### Picking out a crystal of wanted minimum direct gap from crystals of space group P2

Among 13 crystals of space group P2, we look for a minimum direct gap of 2.63 eV within 0.20 eV. Candidates are run one after another with LAK in VASP. Prior to these calculations, each structure was relaxed using PBEsol.

For guidance, the known mean atomic mass of every candidate is listed here.

| candidate | mean atomic mass (u) |
|---|---|
| AuBiTe2O8 | 65.76 |
| HfGePbO6 | 61.59 |
| TiSiO4 | 23.32 |
| ZnCdW2O8 | 56.12 |
| InCuW2O8 | 56.17 |
| ZrSiO4 | 30.55 |
| ScCuW2O8 | 50.35 |
| HfSiO4 | 45.10 |
| LuScTaNbO8 | 51.81 |
| ZrGePbO6 | 51.89 |
| SnSiO4 | 35.13 |
| AlCuW2O8 | 48.85 |
| SiGeO4 | 27.45 |

Guiding the search is a trend seen earlier in crystals of space group P2, whose members with a higher mean atomic mass mostly show a smaller minimum direct gap. For TiSiO4, the first candidate, the result is 4.64 eV. Too high. Moving to a higher mean atomic mass, we try HfSiO4 (45.10 u) and get 4.96 eV. The result of HfSiO4 moved away from the target, against the rule of thumb, so mean atomic mass is not all that counts. The search continues. With the result too high, we turn to AuBiTe2O8, which has a higher mean atomic mass (65.76 u). Result: 1.56 eV. A linear estimate based on the last two results gives a mean atomic mass of about 59.26 u. Of the remaining crystals, HfGePbO6 is closest at 61.59 u, and its result is 2.56 eV. This crystal is the one sought, so the search ends after four runs.